Goal: find the biaxial strain in the plane normal to [001] at which the pressure of SnS (GeS type) reaches −0.8 GPa, within 0.1 GPa. Calculations with PBE+D3(BJ) in the unnamed code answer this. Calculations are available at -3.92, -2.2, -0.26 and +2.21 % and at no other settings.

At −3.92 % the result is 1.6 GPa.

Current result too high, and stretching a crystal lowers the pressure in it, so the search moves to −0.26 %. Result: 0.1 GPa.

A linear estimate from the last two runs points to about +1.9 %. The closest available setting, +2.21 %, gives −0.8 GPa.

Target reached within the tolerance after three runs, so no further runs are needed.